This search covers 13 crystals of space group P3m1. We seek a volume per atom of 7.76 Å³ within 1.00 Å³. Each candidate is calculated in turn with SevenNet-l3i5 in SevenNet 0.13.0. The known mean atomic masses of the candidates are as follows.

| candidate | mean atomic mass (u) |
|---|---|
| InCoAu2 | 141.9 |
| CdGeN2 | 53.3 |
| GaInSb2 | 107.0 |
| CdCo3O4 | 44.2 |
| AlGaBi2 | 128.7 |
| ZnCd2HgS4 | 77.4 |
| RuW3CN3 | 88.3 |
| ZrHfAlN3 | 56.5 |
| LaLuSO2 | 75.6 |
| MgBe3O4 | 14.4 |
| MgCd3Cu2O6 | 48.7 |
| Cd2Hg2SeS3 | 100.1 |
| TiV4CN4 | 32.0 |

The choice follows a trend from earlier results for crystals of space group P3m1: where the mean atomic mass is higher, the volume per atom is mostly larger. The search begins with Cd2Hg2SeS3, which gives 27.62 Å³. Since the value is too high, we try MgBe3O4. Its mean atomic mass of 14.4 u is lower. The result is 8.22 Å³. This crystal is the one sought, and the search stops.